Here is the question. At which biaxial strain in the (11-20) plane does the strain normal to the plane of In3BiO6 (R3) reach −1.868 %, within 0.200 %? We answer it with MACE-MPA-0 calculations in MACE 0.3.16. Nothing between the listed points is computed. The available settings are -2, -1, +1 and +2 %.

We start at −1 %. The result is 0.960 %. The value came out too high. What we know is that a crystal that is stretched in a plane usually gets thinner across it. So +1 % is the sensible next step. It gives −0.963 %.

Draw a straight line through the last two runs. It hits the target at about +1.9 %. The nearest setting we can use is +2 %, and it gives −1.929 %. This is close enough to −1.868 %. We are done, after three runs.